The question is which biaxial strain in the (001) plane brings the band gap of LaAl2BiO6 (I-42m) to 2.465 eV, within 0.010 eV. It is answered by PBE calculations carried out with Quantum ESPRESSO 7.5. Runs are available at 0, +1.2, +2.4 and +3.6 % and at no intermediate or further settings.

Starting at 0 %, the calculated value is 2.534 eV. The first run used a setting at one end of the available range, and the result was too high. Only settings on one side are therefore left, and +1.2 % was run next. It gave 2.485 eV. The last step went in the right direction but not far enough, so the next run is at +2.4 %. It gives 2.431 eV. The search ends without a setting that fits. Between +1.2 % and +2.4 %, two neighbouring settings, the result passes 2.465 eV, yet neither is close enough. The best is +1.2 % at 2.485 eV. Interpolating linearly gives about +1.6 % for the target.